Which of 14 crystals of space group I-4m2 has an effective hole mass of 2.78 mₑ, within 0.10 mₑ? The effective hole mass is calculated with r2SCAN in VASP, one candidate at a time. Before these calculations, the structures had been relaxed with another method, PBEsol.

The table below lists the band gap of each candidate, taken from earlier calculations.

```
candidate    band gap (eV)
Al2BP3                1.10
MgZn3Cd4Te8           1.54
AlIn2AsP2             1.42
Al3As2P               1.80
SnSiO4                2.66
ZrHfTi2O8             4.02
Zn2HgSe2S             0.90
Ga5SbAs4              0.58
ZrHfSi2Se8            1.07
RbGaH4                4.35
Al2GaAsP2             1.85
ZrHf2SiO8             4.85
MgHg2S3               0.90
AlGa2AsP2             1.75
```

For crystals of space group I-4m2, previous results suggest a simple guide: where the band gap is larger, the effective hole mass is mostly larger as well. The candidates are picked with this in mind. The first calculation, for ZrHfSi2Se8, gives an effective hole mass of 0.87 mₑ. That is too low, so the next candidate has a larger band gap: SnSiO4, with 2.66 eV. It gives 2.75 mₑ. The search ends with this crystal, after two runs.